**Choosing the biaxial strain in the (0001) plane at which ZnHgSe2 (R3m) attains a required maximum zone-centre phonon frequency without LO shift**

At which biaxial strain in the (0001) plane does the maximum zone-centre phonon frequency without LO shift of ZnHgSe2 (R3m) reach 318.5 cm⁻¹, to within 0.6 cm⁻¹? Calculations with Stillinger-Weber in LAMMPS 22 Jul 2025 are used to find out. Only the settings -2, -1, 0, +1 and +2 % are available for calculation.

The first run, at 0 %, gives 316.8 cm⁻¹. The result falls short of the target, but it does not tell us which way to go. A second run at -1 % gives 319.8 cm⁻¹. The search ends without a setting that fits. Between -1 % and 0 %, which sit next to each other among the available settings, the results bracket 318.5 cm⁻¹ but both miss the tolerance. The nearer one is -1 %, giving 319.8 cm⁻¹, and a straight-line estimate places the target at about -0.6 %.